Strain along [001] under uniaxial stress needed for a chosen mean nearest-neighbour distance in WO3 (Pbcn)

Which strain along [001] under uniaxial stress brings the mean nearest-neighbour distance of WO3 (Pbcn) to 1.7844 Å within 0.0005 Å? Runs with HSE06 in the unnamed plane-wave code answer this. Calculations exist for 0, +1.2, +2.4 and +3.6 % and for no other settings.

Starting at +2.4 % yields 1.7828 Å. The value so far is too low. Since stretching a crystal usually moves its atoms apart, the next setting is +3.6 %. It gives 1.7847 Å.

That matches 1.7844 Å within the tolerance, and the search is done. For exactly 1.7844 Å, interpolation gives about +3.41 %.